To locate the biaxial strain in the (0001) plane that brings the in-plane stress of Mo2Se3S (P3m1) to −3.4 GPa (tolerance 0.4 GPa), we carried out a series of PBE+D3(BJ) calculations with VASP. Calculations are available only at the following settings: -1.5, -0.75, +0.75 and +1.5 %.

At −0.75 %, the calculation gives −1.7 GPa. Because more stretching needs more tensile stress, a value that is too high indicates on which side the target lies. The next run was therefore made at −1.5 % and yielded −3.6 GPa. This agrees with the target of −3.4 GPa within the tolerance, and the search ends after two runs.